# A worked example: setting the lattice parameter a of CsMgCl3 (R-3m) through the share of Cl replaced by Br

Here the aim is to adjust the share of Cl replaced by Br until the lattice parameter a of CsMgCl3 (R-3m) comes within 0.0200 Å of 7.5099 Å. Each run is a calculation with PBEsol in VASP 6.6.1. The available settings are limited to 0, 11.1, 55.6, 77.8 and 100 %, and the answer must be sought among these.

A first calculation is made at 55.6 %. The result is 7.4408 Å. Because the value is too low and one run gives no sense of direction, we make a second run, at 11.1 %. This gives 7.2290 Å. A straight line through the last two results reaches the target at about 70 %. The nearest available setting is 77.8 %, which gives 7.5221 Å. At 77.8 % we obtain 7.5221 Å, which is within the tolerance. The search is complete after three runs.